## Finding the pressure that gives Ta3Ru5W2 (P2/m) a chosen volume per atom

Task: find the pressure that brings the volume per atom of Ta3Ru5W2 (P2/m) to 15.43 Å³. The result may deviate by 0.04 Å³. We compute with PBE in VASP. We can run the calculation at 0, 4, 8, 12 and 16 GPa, and at no other setting.

First run: at 0 GPa, the value is 15.63 Å³. The value so far is too high. We know that pressure lowers the volume per atom. The next setting is therefore 4 GPa. It gives 15.41 Å³. The result is close enough to 15.43 Å³. No further run is needed. For exactly 15.43 Å³, interpolation gives a setting of about 3.64 GPa.